Task: find the thickness of a film with (0001) faces at which the ionisation energy of K2O (P-3) reaches 1.668 eV, within 0.005 eV. Each trial is a PBE calculation in Quantum ESPRESSO. For this exercise, the available settings are limited to 4.5, 9.1, 13.6 and 18.1 Å.

A first calculation at 18.1 Å yields 1.822 eV. Since the starting setting was an extreme one and its result came out too high, the search can only move in one direction. Trying 9.1 Å gives 1.684 eV. That moved in the right direction, though not far enough. Going further, to 4.5 Å, gives 1.671 eV. The target of 1.668 eV is now met within the tolerance, and the search is complete.